### Screening crystals that contain lithium for a target formation energy

We searched among 9 crystals that contain lithium for one with a formation energy of -0.3438 eV/atom, within 0.0700 eV/atom, calculating the formation energy with PBE in VASP for one candidate at a time. The table below lists the mean nearest-neighbour distance of each candidate, as known from earlier calculations.

```
candidate           mean nearest-neighbour distance (Å)
Sr2Li2AsP (Pmm2)                                  2.752
Li2PtSb (F-43m)                                   2.752
LiZr2GaO6 (P4/mmm)                                2.218
KLi2AuO2 (I4mm)                                   2.124
Li6SbPTe8 (Amm2)                                  2.720
CaLi2Si2O6 (R-3)                                  1.723
LiMn2Te4 (spinel)                                 2.703
NaLiS2 (P3m1)                                     2.456
Li2In3Ag3 (Cm)                                    2.884
```

The choice of candidates was guided by earlier results for crystals that contain lithium, in which a larger mean nearest-neighbour distance mostly goes together with a higher formation energy.

We began with KLi2AuO2, for which the calculation yields -1.2668 eV/atom. This is below the target, so we turned to a crystal with a larger mean nearest-neighbour distance, namely LiMn2Te4 (2.703 Å), which gives -0.3491 eV/atom. This crystal is therefore the one sought, and the search ended after two runs.